Solution: choosing the share of Mg replaced by Ag that gives MgGeP2 (I-42d) its wanted distance to the site's neighbours

Using PET-OMat-S in UPET 0.3.1, runs at several settings of share of Mg replaced by Ag are made until the distance to the site's neighbours of MgGeP2 (I-42d) lies within 0.0006 Å of 2.5048 Å. Results can be obtained for 0, 6.25, 10 and 25 %, and for no other settings.

Run one is made at 25 % and gives 2.5000 Å. Result of the first run: too low, at an extreme setting. That leaves the settings on one side only. Next: 6.25 %, which gives 2.5046 Å. Since this lies within the tolerance of the target value, no further runs are needed.